# Finding the pressure that gives a target band gap for MgZn3Se2S2 (P3m1)

The aim is the pressure at which MgZn3Se2S2 (P3m1) has a band gap of 3.7 eV (tolerance 0.1 eV). Runs were done with GLLB-SC in GPAW 26.7.0. All calculations use structures relaxed previously with PBEsol. Only 0, 2, 4 and 8 GPa can be run, and nothing in between.

At 2 GPa the result is 3.3 eV.

That is too low, and one run does not show which direction helps, so I ran 0 GPa as well: 3.1 eV.

Since the last step went away from the target, a run at 8 GPa on the other side gives 3.6 eV.

This meets the target within the tolerance. Total: three runs.